Solution: choosing the pressure that gives W (bcc) its wanted shear modulus

Using PBEsol in Quantum ESPRESSO, runs at several settings of pressure are made until the shear modulus of W (bcc) lies within 1 GPa of 166 GPa. Runs can be done only at 0, 2, 4 and 8 GPa.

At 0 GPa, the first run gives 158 GPa. Result of the first run: too low, at an extreme setting. That leaves the settings on one side only. Next: 2 GPa, which gives 161 GPa. By a linear estimate from the last two runs, the target lies near 5.3 GPa. The closest setting available, 4 GPa, gives 164 GPa. The last step went the right way but not far enough, so the next run is at 8 GPa, further on. It gives 170 GPa. Conclusion: no setting meets the target. 4 GPa and 8 GPa are neighbours, and the target of 166 GPa falls between their results without either coming within the tolerance. Closest is 4 GPa at 164 GPa, and linear interpolation puts the target near 5.3 GPa.

Each run mentioned above appears in the following table, in the order it was made.

```
pressure (GPa)  shear modulus (GPa)
0                               158
2                               161
4                               164
8                               170
```